### Tuning the band gap of CsRbPb2I6 (P4/mmm): a search over pressure

Runs with PBEsol in Quantum ESPRESSO are used to determine the pressure at which CsRbPb2I6 (P4/mmm) has a band gap of 0.49 eV, within 0.04 eV. The settings open to calculation are limited to 0, 1.5, 3 and 6 GPa.

Starting at 3 GPa, the result is 0.73 eV. This is too high, and a single run does not show which way to move, so a second run is made at 0 GPa. It gives 1.20 eV. The change was in the wrong direction. At 6 GPa, on the opposite side, the result is 0.48 eV. As this is within the tolerance around the target, the search ends. An interpolation between the runs puts the point of exactly 0.49 eV at roughly 5.88 GPa.

All runs described above are listed below in the order in which they were carried out.

```
pressure (GPa)	band gap (eV)
3	0.73
0	1.20
6	0.48
```